We ask at which pressure the mean nearest-neighbour distance of NiIrRu2 (P2/m) reaches 2.620 Å, within 0.003 Å, and answer this with PBE calculations in GPAW. Runs are available at 0, 5, 10 and 20 GPa and at no other settings.

Our first calculation was done at 0 GPa. It yields 2.651 Å. The value so far is too high. Since pressure usually brings the atoms closer together, the next run moved to 10 GPa, which gave 2.622 Å. This is within the tolerance of the target value, so the search ends here after two runs.